A crystal with the wanted change in volume per atom, picked from zirconium-doped crystals that contain oxygen

Which of these 9 zirconium-doped crystals that contain oxygen has a change in volume per atom of 2.614 %, give or take 0.200 %? We work through them one by one with PBEsol runs in VASP. Each candidate's distance to the site's neighbours is known from previous calculations and listed below.

```
candidate	crystal structure	defect	mean distance to neighbours (Å)
HfTiO4	I-4m2	Zr-doped, cell of 30 atoms	2.0716
Ca2Nb2O7	Fd-3m	Zr-doped, cell of 44 atoms	2.0695
La2AlGaO6	I4/m	Zr-doped, cell of 40 atoms	2.6359
BaSrTi2O6	Cm	Zr-doped, cell of 30 atoms	2.0701
Sr2TiO4	I4/mmm	Zr-doped, cell of 35 atoms	2.0559
YTaO4	C2/c	Zr-doped, cell of 24 atoms	2.2382
Ba2TaBiO6	R-3	Zr-doped, cell of 40 atoms	2.0838
Sc2AlInO6	R3	Zr-doped, cell of 40 atoms	2.0913
Nb2O5	C2/m	Zr-doped, cell of 28 atoms	2.0811
```

For zirconium-doped crystals that contain oxygen, past results show distance to the site's neighbours and change in volume per atom mostly moving in opposite directions: a larger distance to the site's neighbours, a smaller change in volume per atom. That steers the search.

1. First candidate: Zr-doped La2AlGaO6, with a change in volume per atom of -1.261 %.
2. Too low, so we chose Zr-doped YTaO4, with a smaller distance to the site's neighbours of 2.2382 Å. It gives -2.397 %.
3. The result for Zr-doped YTaO4 goes against the guide, so there is more at play than distance to the site's neighbours. We keep going. Since the value is too low, a smaller distance to the site's neighbours is looked for. Zr-doped Ca2Nb2O7 (2.0695 Å) is chosen and gives 0.605 %.
4. Below target. Next is Zr-doped Sr2TiO4, with a smaller distance to the site's neighbours (2.0559 Å). Result: 2.634 %.

That matches 2.614 % within the tolerance, so this is our crystal.